Among 11 crystals that contain thallium, one is sought whose effective electron mass is 0.362 mₑ, within 0.020 mₑ. Each candidate is calculated in turn, using r2SCAN in the unnamed plane-wave code. The following table collects known values. It lists the minimum direct gap of each candidate, as found in earlier calculations.

| candidate | structure | minimum direct gap (eV) |
|---|---|---|
| Tl2BiSbTe4 | C2/m | 0.5 |
| TlBiO3 | Pbcm | 0.6 |
| TlCu7O4 | C2/m | 0.8 |
| TlAgTe | Pnma | 1.0 |
| NbTlO4 | P2/c | 2.8 |
| AlTlAsP | Pmm2 | 0.5 |
| Tl2CuAuO2 | C2/m | 1.4 |
| Tl2SnCl6 | Fm-3m | 3.0 |
| Tl2SiF6 | Fm-3m | 5.4 |
| ScZnTlO4 | R3m | 1.4 |
| TlAu7O4 | C2/m | 1.1 |

Earlier work on crystals that contain thallium gives a rule. A larger minimum direct gap mostly means a larger effective electron mass. The search follows this rule. The first calculation is for Tl2BiSbTe4. Its effective electron mass is 0.122 mₑ. This falls short of the target. The next crystal, Tl2CuAuO2, has a larger minimum direct gap of 1.4 eV. Its result is 0.477 mₑ. By a linear estimate, the target needs a minimum direct gap of about 1.1 eV. Among the remaining crystals, TlAu7O4 is closest (1.1 eV). It gives 0.399 mₑ. On a straight line through the last two points, the target lies at a minimum direct gap of about 1.0 eV. TlAgTe, with 1.0 eV, is nearest among those left. Its result is 0.208 mₑ. The search ended without a match. From the results so far and the search rule, the wanted crystal should have a minimum direct gap between 1.0 eV and 1.1 eV. None of the untried candidates lies in that range. The closest result was that of TlAu7O4, with 0.399 mₑ.